Which of 11 crystals that contain cadmium has a formation energy of -0.8862 eV/atom, within 0.0500 eV/atom? Each candidate is calculated in turn. The calculations use PBE in Quantum ESPRESSO. The table below gives the known mean atomic mass of each candidate.

```
candidate   structure  mean atomic mass (u)
CdPbSeS        P4/mmm                107.66
Cd8Te3Se4S       P3m1                101.88
Mg2Zn2CdO5        R3m                 37.18
MgZn2CdS4          Pm                 49.46
MgCd2TeSe2       P3m1                 89.11
MgCdSn2O6          Cm                 47.01
ZnCd3HgTe5        R3m                124.12
Cd2TeSe          P3m1                107.85
Cd6TeSeS4        C222                 84.11
Al5Cd            P2/m                 41.22
MgCd2Te2S        Imm2                 89.40
```

The candidates are crystals that contain cadmium. For such crystals that contain cadmium, earlier results link a higher mean atomic mass with a higher formation energy in most cases. The choice relies on this link.

1. First candidate: Cd6TeSeS4. The calculation gives -0.5887 eV/atom.
2. This lies above the target. The search moves to a lower mean atomic mass. The candidate is MgZn2CdS4 (49.46 u), and it gives -0.9142 eV/atom.

It matches the target of -0.8862 eV/atom. The search stops after two runs.